Aim of this experiment: find the biaxial strain in the (0001) plane that brings the volume per atom of Zn4TeSe2S (P3m1) to 22.073 Å³ (tolerance 0.040 Å³). Method: PBEsol+D3(BJ), as implemented in GPAW. No settings other than 0, +0.8, +1.6 and +2.4 % can be used for a run.

The starting point is +2.4 %, with a result of 22.825 Å³. Known from physics: stretching a crystal usually gives it more volume. With the current value too high, the search moves to +1.6 % and obtains 22.581 Å³. The last two runs, joined by a straight line, point to roughly -0.07 %. At 0 %, the nearest setting available, the result is 22.099 Å³. Since this value is within the tolerance, we stop here, after three runs.